## Rb2S (antifluorite): setting the maximum zone-centre phonon frequency without LO shift by way of the pressure

The question here is at which pressure the maximum zone-centre phonon frequency without LO shift of Rb2S (antifluorite) reaches 143.84 cm⁻¹, within 5.00 cm⁻¹, and we answer it with PBE calculations in VASP 6.6.1. Keep in mind, though, that runs are possible at 0, 1.5, 3 and 6 GPa and nowhere in between.

Our opening run at 0 GPa yields 134.81 cm⁻¹.

An extreme setting was tried first, and its value is too low. The search therefore moves to the remaining side, starting with 3 GPa, which yields 176.59 cm⁻¹.

With the target bracketed by 0 GPa and 3 GPa, 1.5 GPa is the natural next setting. It gives 157.50 cm⁻¹.

Neither neighbouring setting does the job. The result for 0 GPa and the one for 1.5 GPa bracket the target of 143.84 cm⁻¹, but both are outside the tolerance, so the search stops without a match. The nearer one is 0 GPa, at 134.81 cm⁻¹, and interpolating linearly between them puts the target at about 0.6 GPa.